The task is to find the biaxial strain in the (001) plane at which the mean nearest-neighbour distance of KNbO3 (cubic perovskite) reaches 2.161 Å, within 0.001 Å. We answer it with PBEsol calculations in VASP. Calculations are available only at 0, +0.75, +1.5 and +2.25 %, so the answer has to be chosen from among these settings.

Starting at 0 %, the result is 2.158 Å. The result up to now is too low. It is known that stretching a crystal usually moves its atoms apart, so the setting should be changed in that sense, and we therefore try +1.5 %, obtaining 2.169 Å. A straight line through the last two runs reaches the target at about +0.41 %. The nearest available setting is +0.75 %, which gives 2.163 Å. No available setting meets the tolerance. The settings 0 % and +0.75 % are neighbours and their results bracket 2.161 Å, but both miss it by too much. The best we can offer is +0.75 %, which gives 2.163 Å, while linear interpolation between the two places the target at roughly +0.45 %.